Among 8 sheets that contain molybdenum, we search for one with an ionisation energy of 5.62 eV within 0.10 eV, calculating each candidate separately with r2SCAN+rVV10 in VASP. Before these calculations, the structures were relaxed with a different method, r2SCAN+D3(BJ). The band gap of each candidate is known from earlier calculations and is listed in the table below.

```
candidate          form  band gap (eV)
WMoS4      single layer           1.85
Mo2SeS3        2 layers           1.17
WMo3S8     single layer           1.81
MoSeS      single layer           1.69
MoS2       single layer           1.78
MoSe2      single layer           1.57
CdMoTeO6   single layer           3.56
ZrMo2O8        2 layers           3.64
```

The next candidate was chosen using a trend from earlier results for sheets that contain molybdenum: a larger band gap mostly goes with a higher ionisation energy. The first calculation, for ZrMo2O8, gives 9.21 eV. Too high, so a crystal with a smaller band gap is tried: Mo2SeS3, at 1.17 eV, which gives 5.24 eV. The last two results give a linear estimate of about 1.41 eV for the band gap. Among the candidates left, MoSe2 is closest with 1.57 eV, and its result is 5.58 eV. The target is met by MoSe2, with 5.58 eV. The search took three runs.